Among 9 crystals of space group P4/mmm that contain oxygen, a crystal with a volume per atom of 17.1 Å³, within 0.2 Å³, was sought. Candidates were calculated one after another using PET-OMAD-S in UPET. For each candidate, the mean atomic mass was known beforehand:

```json
[
  {"candidate": "Ca2TiSnO6", "mean atomic mass (u)": 34.3},
  {"candidate": "Sr2HfSnO6", "mean atomic mass (u)": 56.8},
  {"candidate": "BaCdO2", "mean atomic mass (u)": 70.4},
  {"candidate": "LiGe2BiO6", "mean atomic mass (u)": 45.7},
  {"candidate": "Ba2NbBiO6", "mean atomic mass (u)": 67.3},
  {"candidate": "LuBi2IO4", "mean atomic mass (u)": 98.0},
  {"candidate": "LuY2ClO4", "mean atomic mass (u)": 56.5},
  {"candidate": "Ba2ZrSnO6", "mean atomic mass (u)": 58.1},
  {"candidate": "VInPb2O6", "mean atomic mass (u)": 67.6}
]
```

Among crystals of space group P4/mmm that contain oxygen, a higher mean atomic mass had mostly gone with a larger volume per atom in earlier results, and the choice was guided by this.

1. The search began with LuBi2IO4, whose volume per atom came out as 17.8 Å³.
2. The result was above the target, so the next candidate had a lower mean atomic mass. This was BaCdO2 (70.4 u), which gave 17.2 Å³.

The tolerance was met with this crystal, and the search ended.